We sought the thickness of a film with (111) faces at which the electron affinity of K2PdCl6 (Fm-3m) reaches 5.536 eV, within 0.010 eV, using PBE calculations in VASP. No setting other than 5.7, 11.5, 17.2 and 23 Å is accessible to the calculations.

We started at 5.7 Å and obtained 5.386 eV. At the end of the range, the first run fell short of the target. This leaves only settings on one side as candidates. We therefore turn to 17.2 Å. It gives 5.600 eV. The runs at 5.7 Å and 17.2 Å enclose the target. The next run, at 11.5 Å, gave 5.538 eV. This meets the tolerance. In total, the search required three runs.